# Finding the biaxial strain in the (001) plane that gives GaSn (Imm2) the wanted volume per atom

The question addressed here is at which biaxial strain in the (001) plane the volume per atom of GaSn (Imm2) reaches 24.122 Å³, within 0.040 Å³, and calculations with the unnamed plane-wave code at the PBE level are used to answer it. Only the settings -1, 0, +1 and +2 % are accessible to the calculations, which restricts the comparison to these points.

At 0 %, the initial calculation yields 23.899 Å³. The result so far was too low, and since stretching a crystal usually gives it more volume, the next run used +1 %, which gave 24.123 Å³. With 24.123 Å³ at +1 %, the target of 24.122 Å³ is met after two runs.